## Identifying, among crystals of two elements, a crystal of given effective hole mass

Which of 11 crystals of two elements has an effective hole mass of 2.52 mₑ, within 0.07 mₑ, is determined by calculating the effective hole mass of one candidate at a time with PBE+D3(BJ) in VASP. The candidates and their band gap, known from earlier calculations, are as follows.

| candidate | structure | band gap (eV) |
|---|---|---|
| AuBr | I4_1/amd | 1.753 |
| CaF2 | fluorite | 7.232 |
| GaAs | zinc blende | 0.415 |
| Se8S | P1 | 0.572 |
| BeBr2 | Ibam | 5.337 |
| MoSe2 | R3m | 0.741 |
| SnO2 | rutile | 0.788 |
| SnO2 | P6_3mc | 1.627 |
| PI3 | R-3 | 1.941 |
| BAs | zinc blende | 1.173 |
| WS2 | P6_3/mmc | 0.894 |

Earlier results show that for crystals of two elements the effective hole mass is mostly larger when the band gap is larger. The choice of candidates follows this trend.

The first candidate is PI3, with a calculated effective hole mass of 1.49 mₑ.

As the result lies below the target, BeBr2 is chosen next for its larger band gap of 5.337 eV. It yields 2.54 mₑ.

The result agrees with the target of 2.52 mₑ within the tolerance, and this crystal is therefore the one that was sought.